We look for a maximum zone-centre phonon frequency without LO shift of 201 cm⁻¹, within 30 cm⁻¹, among 12 crystals that contain tungsten. Each candidate is calculated separately. The method is WC, the program SIESTA 5.4.2.

The table shows the mean nearest-neighbour distance for each candidate. These values come from earlier calculations.

```
candidate  structure  mean nearest-neighbour distance (Å)
W2MoSe9         Cmmm                               2.4541
WSi2          I4/mmm                               2.6047
TiWTe8          P422                               2.8483
WO3        ReO3 type                               1.9065
NiW           P4/mmm                               2.6342
NbWSi          P-62m                               2.5603
WSnO5             Pm                               1.9140
HfWO5           Pmma                               1.9163
WO3           P4/nmm                               1.8386
ZrWTe8          P422                               2.8755
WO3           P6/mmm                               1.9074
WMo             Cmmm                               2.7260
```

Earlier results for crystals that contain tungsten show a pattern. Those with a larger mean nearest-neighbour distance mostly have a lower maximum zone-centre phonon frequency without LO shift. We use this to choose the next candidate.

Our first choice is HfWO5. The calculated maximum zone-centre phonon frequency without LO shift is 962 cm⁻¹.

This lies above the target. So we move to a larger mean nearest-neighbour distance. ZrWTe8 has 2.8755 Å and gives 202 cm⁻¹.

It is within the tolerance, so the search ends with this crystal.